For 11 crystals that contain indium, an effective hole mass of 2.8 mₑ is sought, within 0.1 mₑ. One candidate at a time is calculated, using LDA in SIESTA 5.4.2. A separate method, PBEsol, was used earlier to relax the structures.

For each candidate, band gap has already been calculated. The results are given in the table.

```
candidate    structure  band gap (eV)
Sc3In5N8          P222          1.265
InBiC3N6           R3c          2.516
Al3InSb2P2        Fmm2          0.468
AlGa2InO6           Cm          2.117
In6AsPO8           P23          0.308
AlInSn2O6           R3          1.082
GaInP2            P3m1          0.573
Ga2In3AsP4        Imm2          0.535
Ga5In2N7         I-4m2          0.894
Al3Ga3In2N8         Pm          1.611
YSc3In2N6         C2/m          0.620
```

The choice is guided by earlier results for crystals that contain indium. In these, a larger band gap mostly went with a larger effective hole mass.

A first calculation is made for Al3InSb2P2. It gives 0.2 mₑ. Too low a value is found. Next comes AlGa2InO6, whose band gap is larger, at 2.117 eV. The result is 2.8 mₑ. The crystal sought has therefore been found.